We search 9 crystals of two elements for one with a band gap of 0.72 eV, within 0.06 eV, and calculate each candidate in turn with HSE06 in VASP 6.6.1. All structures come from a prior relaxation with rVV10.

The following table gives the mean atomic mass, known in advance, for each candidate.

```
candidate  structure  mean atomic mass (u)
PdSe2           Pa-3                    88
WO2         P6_3/mmc                    72
GeTe       rock salt                   100
WS2         P6_3/mmc                    83
GeSe             R3m                    76
MoSe2           Pa-3                    85
SeC            P2_13                    45
SnTe2      CdI2 type                   125
SnSe            Pnma                    99
```

Among crystals of two elements, a higher mean atomic mass mostly goes with a smaller band gap, according to earlier results. This guides which candidate we try.

1. We start with WO2, which gives 1.50 eV.
2. Since the value is too high, we try SnSe, which has a higher mean atomic mass (99 u). It gives 1.12 eV.
3. This is too high, so we move to a crystal with a higher mean atomic mass: GeTe, with 100 u. It gives 0.74 eV.

The search therefore ends with this crystal as the one we are looking for.